The task is to find the share of O replaced by N at which the lattice parameter c of Si3SnO8 (Cmmm) reaches 5.6402 Å, within 0.0020 Å. This is determined by calculations with LDA in Quantum ESPRESSO. Calculations are available only at the following settings: 0, 3.12, 6.25 and 12.5 %.

Run 1 at 12.5 % gives 5.6688 Å. Run 1 was made at an extreme setting. Its result exceeds the target, which leaves the settings on one side as the only candidates. 6.25 % follows and yields 5.6485 Å. A straight line through the last two runs reaches the target at about 3.7 %. The nearest available setting is 3.12 %, which gives 5.6406 Å. This meets the target of 5.6402 Å within the tolerance, and the search stops here.